Candidates are taken from 9 crystals that contain indium and calculated one by one with VASP at the SG4 level, until one has a density within 0.500 g/cm³ of 4.938 g/cm³.

The candidates and their known mean atomic mass:

```
candidate	structure	mean atomic mass (u)
AlInIr6	P4/mmm	162
InSb	zinc blende	118
In3AgP2Se2	P-4m2	84
Al2In3AsP2N2	Pm	56
AlInPt6	P4/mmm	164
Ga3InSb4	P-43m	101
Ga3InP4	P-43m	56
In3AgSe2N2	P-4m2	80
In3CuSb2Se2	P-4m2	101
```

Earlier results for crystals that contain indium show that those with a higher mean atomic mass mostly have a higher density. This guides the choice of candidates.

1. For Ga3InSb4, the first candidate, the calculation gives 5.628 g/cm³.
2. Too high. Next candidate with a lower mean atomic mass: In3AgP2Se2 (84 u), result 5.312 g/cm³.

This crystal is the one that was looked for.